Target: a density of 8.113 g/cm³ for In2Ni3Sb2 (Cm), within 0.020 g/cm³. Setting varied: biaxial strain in the (010) plane. Method: PBE in the unnamed code. Keep in mind that the calculations are available at -1.5, 0, +1.5 and +3 % and at no other settings.

A first calculation at 0 % returns 8.361 g/cm³. At this point the result is too high. It is known that stretching a crystal usually lowers its density. Following that, the next run uses +3 %, and the value there is 8.126 g/cm³. This is acceptably close to the target of 8.113 g/cm³, so the search is complete.